# Search over pressure for the maximum zone-centre phonon frequency without LO shift of HfSeS (C2/m)

Sought: the pressure that gives HfSeS (C2/m) a maximum zone-centre phonon frequency without LO shift of 334.66 cm⁻¹ ± 1.00 cm⁻¹. Method: r2SCAN+rVV10. Program: VASP 6.6.1. Calculations are available only at 0, 1.5, 3, 4.5 and 6 GPa.

An initial calculation at 0 GPa gives 314.68 cm⁻¹. The value from the first run, taken at the outermost setting, was too low. This left one side of the range open, and 3 GPa was tried next, with the result 324.12 cm⁻¹. The straight line through the previous two results meets the target at roughly 6.3 GPa, so the next run is at 6 GPa, the closest setting available. It gives 334.00 cm⁻¹. The deviation from the target 334.66 cm⁻¹ is within the tolerance, so the search stops here.